Screening of crystals that contain tungsten for a given volume per atom

This search aims to identify, among 10 crystals that contain tungsten, one whose volume per atom equals 15.821 Å³ within 0.300 Å³. The volume per atom of each candidate is computed individually with PET-OMat-S in UPET.

The mean atomic mass is already known for each candidate and is listed in the following table.

```json
[
  {"candidate": "NbW4 (Fmmm)", "mean atomic mass (u)": 165.7},
  {"candidate": "WTeO2 (P4/mmm)", "mean atomic mass (u)": 85.9},
  {"candidate": "VWN2 (P-6m2)", "mean atomic mass (u)": 65.7},
  {"candidate": "TiAl2Co2W (P-4m2)", "mean atomic mass (u)": 67.3},
  {"candidate": "WMoGe4 (P4/mmm)", "mean atomic mass (u)": 95.1},
  {"candidate": "HfCrWN3 (P3m1)", "mean atomic mass (u)": 76.1},
  {"candidate": "W2SiGe (P-6m2)", "mean atomic mass (u)": 117.1},
  {"candidate": "Ti2W2Si3Ge (Pm)", "mean atomic mass (u)": 77.5},
  {"candidate": "W2P (I4_1/amd)", "mean atomic mass (u)": 132.9},
  {"candidate": "NbWSi (P-62m)", "mean atomic mass (u)": 101.6}
]
```

The choice of the next candidate is guided by earlier results for crystals that contain tungsten, in which a higher mean atomic mass is mostly accompanied by a larger volume per atom.

Beginning with WMoGe4, the calculation yields a volume per atom of 15.411 Å³. Because the result lies below the target, the choice falls on a crystal with a higher mean atomic mass, namely NbWSi (101.6 u). The calculated value is 15.671 Å³. With this result inside the tolerance, the search identifies this crystal as the one sought.